The question is: what pressure brings the lattice parameter a of SiGe (P1) to 5.8040 Å, to within 0.0100 Å? The calculations use PBE in GPAW 26.7.0. For this question, the set of allowed settings is fixed: 0, 2.5, 5 and 10 GPa.

We start at 2.5 GPa. The result is 5.7280 Å. The next run uses 0 GPa and gives 5.8098 Å. This choice follows from two facts: the value so far is too low, and pressure usually shortens the lattice parameters. The result meets the target of 5.8040 Å within the tolerance. The search stops here. Exactly 5.8040 Å would lie at about 0.18 GPa, by interpolation between the runs.